The task is to find, among 10 crystals that contain yttrium, a crystal with a band gap of 1.583 eV, to within 0.060 eV. Each candidate is calculated separately with B3LYP in the unnamed plane-wave code. A different method, PBEsol, was used to relax the structures first.

We start from what is known. The following table lists the mean atomic mass of each candidate.

```
candidate  structure  mean atomic mass (u)
Y2Al2InN5        R3m                    42
YGaN2           R-3m                    47
YSc3InN5        I4mm                    41
YScAlN3         P3m1                    34
YScInN3         P3m1                    48
YSc2AlN4          Cm                    33
YScGaN3         P3m1                    41
YSc3AlN5        I4mm                    32
YSc3GaN5        I4mm                    36
Cs2YAgBr6      Fm-3m                    94
```

We can make use of earlier results for crystals that contain yttrium. In those, the mean atomic mass and the band gap mostly rise together, so a higher mean atomic mass points to a larger band gap.

The search opens with YGaN2, whose band gap turns out to be 3.141 eV.

The value is above the target. We therefore choose YSc3AlN5, which has a lower mean atomic mass of 32 u, and obtain 1.565 eV.

YSc3AlN5 meets the target with 1.565 eV. The search ends after two runs.